This search looks for the pressure that gives Ti2PdPtSi4 (Pm) a lattice parameter c of 6.426 Å, within 0.010 Å. Each run is a calculation with PBE in VASP. Runs were possible at a fixed set of values, namely 0, 2.5, 5, 7.5 and 10 GPa.

A first run at 0 GPa returns 6.655 Å.
A known effect guides the next step: pressure usually shortens the lattice parameters. The value so far is too high. So the search moves to 2.5 GPa. That run gives 6.586 Å.
A linear estimate from the last two runs puts the target near 8.3 GPa. We run at 7.5 GPa, the nearest setting. The result is 6.476 Å.
By a linear estimate, the target lies near 9.8 GPa. The next run uses the closest setting, 10 GPa. It returns 6.427 Å.
This result is close enough to the target of 6.426 Å. The search is over after four runs.

The table that follows sums up the runs, from first to last.

```
pressure (GPa)  c (Å)
0               6.655
2.5             6.586
7.5             6.476
10              6.427
```